To find out at which shear strain between [110] and [001] the minimum direct gap of BaSrTi2O6 (P4/mmm) equals 1.96 eV to within 0.01 eV, a series of PBEsol calculations was run in VASP 6.6.1. Only the settings 0, +1.5, +3 and +4.5 % were available for the runs.

Starting at 0 %, the calculation returns 2.02 eV.
Run one used an end setting and came out too high. That leaves settings on one side only. Next is +3 %, which gives 1.96 eV.
This is close enough to the target of 1.96 eV, so the search ended after two runs.